Finding the pressure that gives Sr2HfTiO6 (P4/mmm) a set lattice parameter c

MACE 0.3.16 calculations with MACE-MPA-0 guide the search. The target is a lattice parameter c of 7.958 Å for Sr2HfTiO6 (P4/mmm), within 0.010 Å. We vary the pressure. We restrict the search to the settings we can compute, which are 0, 2.5, 5 and 10 GPa.

At 5 GPa the calculation gives 7.982 Å. Our current result is too high. Because pressure usually shortens the lattice parameters, we choose 10 GPa next. That run gives 7.915 Å. The target of 7.958 Å sits between the results of 5 GPa and 10 GPa, two adjacent settings. Neither is close enough. So the search stops here. The nearer one is 5 GPa, which gives 7.982 Å. A straight line between them meets the target at about 6.8 GPa.